Among 11 films with (11-20) faces, we seek one with an electron affinity of 3.47 eV within 0.03 eV. The calculations use HSEsol as implemented in VASP, one candidate at a time. Structural relaxation preceded these calculations and used r2SCAN. Known values of the band gap, from earlier calculations, are listed for each candidate in the table.

| candidate | crystal structure | film | band gap (eV) |
|---|---|---|---|
| Si5Sn(11-20) | P3m1 | 7.9 Å, H-capped | 1.745 |
| NaBeAs(11-20) | P6_3/mmc | 9.6 Å | 2.127 |
| Al3AsPN(11-20) | P3m1 | 3.7 Å | 2.422 |
| HgCdTe2(11-20) | P3m1 | 4.6 Å | 2.583 |
| InCdSbS(11-20) | R3m | 4.4 Å | 2.592 |
| InAs(11-20) | wurtzite | 8.6 Å | 1.650 |
| Si2Ge(11-20) | P3m1 | 5.8 Å, H-capped | 2.125 |
| AlGa2In2P5(11-20) | R3m | 7.9 Å | 1.965 |
| MgCdS2(11-20) | R3m | 6.1 Å | 3.379 |
| Ga2AsP(11-20) | R3m | 7.8 Å | 1.742 |
| Al3As2P(11-20) | P3m1 | 7.9 Å | 1.913 |

Previous results on films with (11-20) faces indicate that the electron affinity is mostly smaller where the band gap is larger. The search relies on this trend.

Our first candidate, Ga2AsP(11-20), yields 3.86 eV. Since the value is above the target, we try Al3AsPN(11-20), with a larger band gap of 2.422 eV. This gives 3.64 eV. The result is too high. We therefore pick a crystal with a larger band gap: InCdSbS(11-20), at 2.592 eV. It gives 3.23 eV. A straight line through the last two results puts the target at a band gap of about 2.492 eV. Among the remaining candidates, HgCdTe2(11-20) comes nearest, at 2.583 eV. It gives 3.35 eV. The search ends without a match. The results so far and the search rule place the wanted crystal at a band gap between 2.422 eV and 2.583 eV. No untried candidate has a band gap in that range. The closest result was that of HgCdTe2(11-20), at 3.35 eV.